**Finding a specified maximum zone-centre phonon frequency without LO shift among crystals that contain copper**

We look for a crystal among 15 crystals that contain copper whose maximum zone-centre phonon frequency without LO shift is 400 cm⁻¹, to within 8 cm⁻¹. Each candidate is calculated separately with PBE, using CP2K.

For each candidate, the bulk modulus is known from previous calculations, as listed here.

```
candidate     structure  bulk modulus (GPa)
CuBr        zinc blende                  43
Al3CuPt            P3m1                 124
AlGaCu2Se4        P-3m1                  55
AlCoCu2            P2/m                 146
ScCuTeO            Pmm2                  74
GaCd2CuS4         I-42m                  61
ScCuTe2            R-3m                  58
HfCu2HgS4         I-42m                  66
CaCu2PbSe4       P4/mmm                  46
CuAgGeTe3            Cm                  43
AlNiCu             I4mm                 148
InCuSn2P4           I-4                  62
Al2CuRu          P4/mmm                 156
Al2CuRh            P2/m                 141
ScInCu2O4         P-3m1                 127
```

Previous results for crystals that contain copper suggest a rule we can use here: a higher bulk modulus mostly comes with a higher maximum zone-centre phonon frequency without LO shift. We pick candidates accordingly.

Run 1: AlGaCu2Se4, which gives 366 cm⁻¹. We are below the target and go to a higher bulk modulus: the calculation for HfCu2HgS4, with a bulk modulus of 66 GPa, yields 360 cm⁻¹. The result for HfCu2HgS4 moved away from the target, against the rule of thumb. So the bulk modulus is not all that counts. We continue the search. Since we are below the target, we move to a higher bulk modulus. ScCuTeO, at 74 GPa, gives 399 cm⁻¹. The search is complete: this is the crystal we were after, found after three runs.